**Pressure as a means of setting the lattice parameter a of Nb3WO8 (Cmmm)**

We seek the pressure at which the lattice parameter a of Nb3WO8 (Cmmm) equals 6.937 Å to within 0.004 Å. The calculations use PET-MAD-S 1.6 as implemented in UPET 0.3.1. Runs are limited to 0, 3, 6, 9 and 12 GPa, and no intermediate settings are available.

The first run, at 0 GPa, gives 6.995 Å. Physically, pressure usually shortens the lattice parameters. As the value so far is too high, the next run was made with 6 GPa, which yields 6.948 Å. This step went the right way without reaching the target. Continuing in the same direction to 12 GPa gives 6.908 Å. The last two results define a straight line that meets the target at about 7.7 GPa. At 9 GPa, the nearest setting available, the value is 6.928 Å. None of the available settings gives a result within the tolerance of the target value. The target, 6.937 Å, lies between the results for 6 GPa and 9 GPa, which are adjacent settings. The closest result is 6.928 Å, for 9 GPa, and a straight line between the two results meets the target at about 7.6 GPa.